### Matching a wanted density across crystals of three elements

Which of 12 crystals of three elements has a density of 7.81 g/cm³ within 0.20 g/cm³? Density is calculated one candidate at a time with MACE-MPA-0 in MACE 0.3.16. The candidates with their known mean atomic mass:

```
candidate  structure  mean atomic mass (u)
V6PdPt        P4/mmm                 75.89
Ag2Au7Sn3       P3m1                162.55
V4AlC3      P6_3/mmc                 33.35
Zn3HgS4        P-43m                 65.62
Ta3VS10         Pmm2                 65.31
SiGe2Pb          R3m                 95.14
Be3CuO4         Amm2                 19.32
AlAuTe2         P3m1                119.79
CdPb4Te5        C2/m                157.92
CoNiRu2         P3m1                 79.94
Ni4SiGe3          R3                 60.09
In3Cu2Ag5         Pm                101.09
```

For crystals of three elements, earlier results link a higher mean atomic mass mostly to a higher density. The choice of candidates follows this.

The first candidate, AlAuTe2, gives 6.25 g/cm³. Since the result falls short, the next pick has a higher mean atomic mass: CdPb4Te5 at 157.92 u, yielding 7.72 g/cm³. Close enough to 7.81 g/cm³, so this is the crystal sought.